## Tuning the density of La3GaBr3 (Pm-3m) by share of La replaced by Bi

Task: find the share of La replaced by Bi at which the density of La3GaBr3 (Pm-3m) reaches 7.13 g/cm³, within 0.08 g/cm³. Calculations with PBEsol in VASP. Runs are available only at 0, 33.3, 66.7 and 100 %.

The first calculation, at 66.7 %, gives 6.27 g/cm³. Too low. One run does not show the direction, so a second run at 33.3 %: 5.84 g/cm³. Wrong way. Try 100 %: 7.08 g/cm³. That meets the tolerance. No further runs needed.